### Finding the thickness of a film with (11-20) faces that gives AlInO3 (R3m) the wanted mean nearest-neighbour distance

Using PBE in the unnamed plane-wave code, we search for the thickness of a film with (11-20) faces that gives AlInO3 (R3m) a mean nearest-neighbour distance of 1.9094 Å, within 0.0010 Å. Calculations were possible only at 6.6, 8.2, 9.8 and 11.5 Å.

Our first run is at 8.2 Å, and it comes out at 1.9046 Å. Since the value is too low and one run leaves the direction open, we add a run at 6.6 Å, giving 1.8919 Å. The step went in the wrong direction. We turn around and run at 11.5 Å, which gives 1.9138 Å. Since the results at 8.2 Å and 11.5 Å bracket the target, the next run is at 9.8 Å, in between. The result is 1.9094 Å. The result at 9.8 Å, 1.9094 Å, is close enough to 1.9094 Å, and the search ends after four runs.

To keep track of them, the runs are listed here in the same order in which they were done.

```
thickness (Å),mean nearest-neighbour distance (Å)
8.2,1.9046
6.6,1.8919
11.5,1.9138
9.8,1.9094
```